At which pressure does the lattice parameter a of Al2GaInSb4 (Pmm2) reach 4.3544 Å, within 0.0050 Å? Calculations with PBEsol in GPAW answer this. No settings other than 0, 1, 2, 3 and 4 GPa are available for runs.

The search starts at 4 GPa, with a result of 4.3090 Å.

So far the result is too low, and because pressure usually shortens the lattice parameters, the search moves to 3 GPa: 4.3303 Å.

A linear estimate through the last two results gives about 1.9 GPa. Nearest available is 2 GPa: 4.3532 Å.

That is close enough to the target, so the search stops here.